### How the strain along [100] under uniaxial stress must be set to reach the wanted transverse strain in Zn2Hg2TeSe3 (Pm)

We seek the strain along [100] under uniaxial stress at which Zn2Hg2TeSe3 (Pm) has a transverse strain of 0.328 % (tolerance 0.070 %). The transverse strain is calculated with Stillinger-Weber, using LAMMPS. The runs are restricted to -2.4, -1.2, +1.2 and +2.4 %, and no other settings are available.

At +2.4 % the result is −0.693 %.

At present the value is too low. It is known that a crystal that is stretched in one direction usually shrinks across it, so the search moves to −1.2 %. This gives 0.365 %.

This falls within the tolerance, which ends the search.

By interpolation, the setting for exactly 0.328 % is about −1.07 %.